The question is at which biaxial strain in the (001) plane the volume per atom of Ga3In2As5 (Imm2) reaches 24.823 Å³, within 0.040 Å³. I answered it with r2SCAN calculations in GPAW. We can only run at -2.4, -1.6, -0.8 and 0 %, which means the closest match among those is the best we can report.

I started at 0 % and got 24.958 Å³. The value so far is too high. Since stretching a crystal usually gives it more volume, the next setting to try is −0.8 %, which gave 24.747 Å³. The target of 24.823 Å³ falls between the results for −0.8 % and 0 %, two neighbouring settings, yet neither one is close enough. −0.8 % comes nearest at 24.747 Å³. Interpolating linearly between them puts the target at roughly −0.51 %.